The question here is which of 12 crystals of four elements has an effective electron mass of 0.185 mₑ, within 0.020 mₑ, where the effective electron mass is calculated with PBEsol in SIESTA one candidate at a time. From previous calculations we already know the minimum direct gap of each candidate. These values are listed here.

| candidate | structure | minimum direct gap (eV) |
|---|---|---|
| Rb2NaInF6 | Fm-3m | 5.3 |
| NaZr2BiO6 | Pmm2 | 3.3 |
| Sr3Hf2SnO9 | P-3m1 | 4.5 |
| HfSi2Ge3N8 | C2 | 1.8 |
| Al3Ga3P2N4 | Cm | 2.5 |
| Zn2Pb2SeS3 | P3m1 | 1.2 |
| Ta2SbAsO8 | P1 | 2.5 |
| CdAu2SiS4 | I-42m | 0.3 |
| AlGa3InN5 | R3m | 0.8 |
| Zn4PTe2Br | Pmm2 | 0.9 |
| Mg2Zn2SeS3 | P3m1 | 1.9 |
| ZrSnPb2Se6 | Cm | 0.7 |

For crystals of four elements, earlier results suggest that the minimum direct gap and the effective electron mass mostly rise together, so those with a larger minimum direct gap tend to have a larger effective electron mass. This guides the choice.

The first candidate is Rb2NaInF6, and its effective electron mass comes out as 0.570 mₑ. Because the result is too high, we choose Sr3Hf2SnO9 next, whose minimum direct gap of 4.5 eV is smaller. Its value is 0.380 mₑ. A linear estimate based on the last two results points to a minimum direct gap of about 3.7 eV. Among the candidates still open, NaZr2BiO6 (3.3 eV) is nearest, giving 0.505 mₑ. The result for NaZr2BiO6 moved away from the target, against the rule of thumb, so the minimum direct gap is clearly not all that counts. The search continues. Because the result is too high, we choose Al3Ga3P2N4 next, whose minimum direct gap of 2.5 eV is smaller. Its value is 0.210 mₑ. That is too high, so a crystal with a smaller minimum direct gap is next: Mg2Zn2SeS3, whose minimum direct gap is 1.9 eV. It gives 0.186 mₑ. Since the result agrees with the target value, 0.185 mₑ, within the tolerance, this is the crystal we wanted.